This record addresses the following question: at which isotropic strain does the shortest interatomic distance of Ta (bcc) reach 2.920 Å, within 0.004 Å? The answer is determined by calculations with r2SCAN in the unnamed code. The search is restricted to the computed settings, namely 0, +0.5, +1, +1.5, +2, +2.5 and +3 %.

Starting at +1 %, the value obtained is 2.892 Å. As stretching the lattice lengthens the bonds, and the value obtained so far was too low, the search continued with +2.5 %. The result was 2.935 Å. A linear estimate from the last two results places the target near +1.98 %. The closest setting, +2 %, gives 2.920 Å. The search therefore ends, having required three runs in total.